The aim here is to find the thickness of a film with (10-10) faces at which Co2Pd (CdI2 type) has a surface energy of 1.811 J/m² to within 0.006 J/m². We address this with MACE-MPA-0 in MACE 0.3.16. Runs are available at 4.6, 6.8, 9.1 and 11.4 Å and at no other settings.

At 4.6 Å, the starting point, the result is 1.919 J/m². Because the first run was already at a limit of the range and came out too high, the remaining choices all fall on one side. 6.8 Å was next in line and produced 1.877 J/m².

The result moved toward the target without reaching it, so the next run goes further, to 9.1 Å. It yields 1.853 J/m². Since the previous step had not gone far enough, we moved further in the same direction, to 11.4 Å, which gives 1.807 J/m². This is close enough to 1.811 J/m² to satisfy the tolerance, and the search stops at this point.